This page records a search for the share of In replaced by Al at which the lattice parameter c of InP (wurtzite) comes to 6.3599 Å, with a tolerance of 0.0300 Å. All runs use PBE in VASP. The runs are restricted to 0, 16.7, 50, 83.3 and 100 %. No other settings can be used.

Starting at 83.3 %, the result is 6.4626 Å. Too high, then, and with one run there is no telling which direction helps. A run at 16.7 % follows and yields 6.8097 Å.

The direction was wrong. A run on the other side, at 100 %, gives 6.3792 Å. That is close enough to the target of 6.3599 Å, and the search stops after three runs.